We search 11 crystals that contain arsenic for a crystal with an elastic constant C33 of 88.98 GPa, accepting deviations up to 6.00 GPa. Each candidate is calculated separately with MACE-MPA-0 in MACE.

The starting point is the mean nearest-neighbour distance of the candidates, taken from earlier calculations and given in the following table.

| candidate | structure | mean nearest-neighbour distance (Å) |
|---|---|---|
| Mg6Sb3As | R-3m | 2.7598 |
| Sc2Ga2As3N | I4/mmm | 2.3591 |
| GaBAsN | P3m1 | 1.8283 |
| Ga5AsP2N2 | I-4m2 | 2.1900 |
| Al2GaSbAs2N2 | P3m1 | 2.1214 |
| RbMg2AsSe | I-4m2 | 2.6860 |
| In5SbAs4 | R3m | 2.6963 |
| CaHfAs2 | R-3m | 2.7918 |
| Al5Ga5As2C6 | P3m1 | 2.0637 |
| Cd2AsI | R-3m | 2.9283 |
| Ga3SbAs4 | P3m1 | 2.5294 |

In earlier results for crystals that contain arsenic, those with a larger mean nearest-neighbour distance have mostly shown a lower elastic constant C33, and the selection of candidates relies on this.

1. The calculation for Ga5AsP2N2, the first candidate, yields 110.95 GPa.
2. This is too high, so the next candidate should have a larger mean nearest-neighbour distance. We choose Sc2Ga2As3N, whose mean nearest-neighbour distance is 2.3591 Å, and obtain 168.49 GPa.
3. The result for Sc2Ga2As3N moved away from the target, contrary to the rule of thumb, so the mean nearest-neighbour distance is evidently not the only factor. The search continues nonetheless. Because the last result is too high, we move to Cd2AsI, whose mean nearest-neighbour distance of 2.9283 Å is larger. The calculation yields 59.71 GPa.
4. From the last two results on a straight line, the target lies at about 2.7751 Å in mean nearest-neighbour distance. The run on Mg6Sb3As (2.7598 Å) gives 83.16 GPa.

With 83.16 GPa, Mg6Sb3As satisfies the target of 88.98 GPa, and the search ends after four runs.